# The band gap of AsI3 (R-3) as a function of pressure

The goal is a band gap of 1.86 eV for AsI3 (R-3), within 0.01 eV. We vary the pressure and calculate with rVV10 in Quantum ESPRESSO. The structures come from an earlier relaxation with r2SCAN+D3(BJ). Calculations are available only at 0, 0.5, 1 and 1.5 GPa.

A first run at 0 GPa yields 2.05 eV. The search began at an end of the available settings. That result exceeds the target. The next candidate is 0.5 GPa, on the only side left. It yields 1.99 eV. Drawing a straight line through the last two results points to about 1.58 GPa. At the nearest setting, 1.5 GPa, the result is 1.86 eV. The tolerance is met, and the search ends here.